GeSn (P3m1): finding the biaxial strain in the (0001) plane that gives the wanted in-plane stress

Goal: an in-plane stress of 1.553 GPa for GeSn (P3m1), within 0.200 GPa, by adjusting the biaxial strain in the (0001) plane. Calculations: PBEsol, GPAW. I have -2, -1, +1 and +2 % to choose from when setting up runs, and nothing in between.

First run: +2 %, result 2.044 GPa. The result so far is too high. Since more stretching needs more tensile stress, I moved to +1 %, which gives 1.076 GPa. I stopped here without a setting that works. The neighbours +1 % and +2 % give results on either side of 1.553 GPa, and neither falls within the tolerance. +1 % comes closest with 1.076 GPa. Interpolating linearly between them gives about +1.5 %.